Task: determine the biaxial strain in the (11-20) plane for which the Fermi velocity of LaCu2 (P6/mmm) equals 5.467 ×10⁵ m/s to within 0.007 ×10⁵ m/s, using PBE+D3 calculations in CP2K. The geometries used here come from relaxations with PBEsol. The available settings are -1.5, -1, -0.5 and 0 %. Runs cannot be performed anywhere else.

A first calculation at -1 % yields 5.510 ×10⁵ m/s. Too high, but the direction cannot be judged from one point. A second run at -1.5 % gives 5.463 ×10⁵ m/s. This falls within the tolerance, which ends the search. Interpolation between the runs puts the exact value of 5.467 ×10⁵ m/s at about -1.457 %.